This study addressed the biaxial strain in the (0001) plane required for a minimum direct gap of 1.38 eV in Ga4SeS3 (P3m1), within 0.03 eV. The minimum direct gap was calculated with LDA using SIESTA 5.4.2. The crystal structures had been relaxed with PBE+D3(BJ) before these calculations. Only the settings -0.75, 0, +0.75 and +1.5 % were available for the calculations.

We started at 0 % and obtained 1.17 eV. The first value was too low. To find the direction of change, a run at -0.75 % was added, yielding 1.36 eV. This value fell within the tolerance, so the search was concluded after two runs.